**Screening crystals that contain tellurium by their band gap**

This section shows how to search a set of 12 crystals that contain tellurium for a band gap of 1.77 eV, within 0.07 eV. The band gap of each candidate is calculated in turn with PBEsol in GPAW 26.7.0.

The table below lists the formation energy of each candidate, as known from earlier calculations.

```
candidate           formation energy (eV/atom)
MnZnCdTe3 (Imm2)                        −0.206
Li2Ga2TeS3 (C2)                         −0.904
Cu6Te2Se3S (P3m1)                       −0.082
TaAu3Te2Se2 (Cmm2)                      −0.247
MgCd7Te2Se2S4 (Pm)                      −0.611
Zn2BeHgTe4 (Pm)                         −0.290
MgZnGe2Te6 (Pm)                         −0.157
Sn3TeSe2 (P-3m1)                        −0.386
Sc2Ni2SnTe (R3m)                        −0.863
Al2GaInTe2Se2 (C2)                      −0.320
Mg4TeSe2S (Pmm2)                        −1.146
In3SbTe5Se (Cm)                         −0.233
```

For crystals that contain tellurium, earlier results suggest a simple rule: where the formation energy is higher, the band gap is mostly smaller. We let this rule guide the search.

The first candidate is Sn3TeSe2, with a calculated band gap of 0.00 eV. This is too low, so we next choose a crystal with a lower formation energy: Mg4TeSe2S, whose formation energy is −1.146 eV/atom. It gives 1.73 eV. This crystal therefore meets the target of 1.77 eV, and the search is complete. It took two runs.